At which pressure does the lattice parameter c of AlGaAu2S4 (I-4) reach 10.72 Å, within 0.02 Å? We answered this with calculations using PBE in VASP. The available runs are restricted to 0, 1.5, 3, 4.5 and 6 GPa, and intermediate settings were not computed.

The search began at 1.5 GPa, where the value is 10.64 Å. It is known that pressure usually shortens the lattice parameters. As the value so far is too low, the search turned to 0 GPa, where the result was 10.72 Å. This is within the tolerance, which ends the search after two runs.